I searched 12 silicon-doped crystals for one with a substitution energy of 1.380 eV, allowing 0.100 eV either way. The substitution energy of each candidate came from a separate PET-OMat-S calculation in UPET.

The table below lists the change in volume per atom for each candidate, as known from earlier calculations.

\begin{tabular}{lrrr}
\hline
candidate & crystal structure & defect & change in volume (\%) \\
\hline
InBO3 & R-3c & Si-doped, cell of 40 atoms & 1.792 \\
ScAlN2 & Cm & Si-doped, cell of 36 atoms & -0.770 \\
AlGa5Sb6 & Cm & Si-doped, cell of 24 atoms & 0.098 \\
Ga5As4P & Imm2 & Si-doped, cell of 30 atoms & -0.356 \\
SrCuP & P6\_3/mmc & Si-doped, cell of 24 atoms & 1.298 \\
AlIn3BiAs3 & Amm2 & Si-doped, cell of 32 atoms & -2.581 \\
AlAuO2 & P6\_3/mmc & Si-doped, cell of 32 atoms & -0.129 \\
Cr3Ga & Pm-3n & Si-doped, cell of 32 atoms & -0.647 \\
ZnCu2GeS4 & I-4 & Si-doped, cell of 32 atoms & -0.906 \\
Al6C3N2 & R-3m & Si-doped, cell of 44 atoms & 3.429 \\
CdGeO3 & R-3c & Si-doped, cell of 40 atoms & -1.528 \\
Ga2Pt & antifluorite & Si-doped, cell of 24 atoms & -0.712 \\
\hline
\end{tabular}

For silicon-doped crystals, earlier results suggest a trend: the change in volume per atom and the substitution energy tend to rise together, so those with a larger change in volume per atom mostly have a higher substitution energy. This guides which one to pick.

Starting with Si-doped Cr3Ga, the calculated substitution energy is −1.536 eV. Since the value falls short, the next candidate is Si-doped InBO3, whose change in volume per atom of 1.792 % is larger. The result is 1.419 eV. This crystal is the answer, since its result is within the tolerance of the target.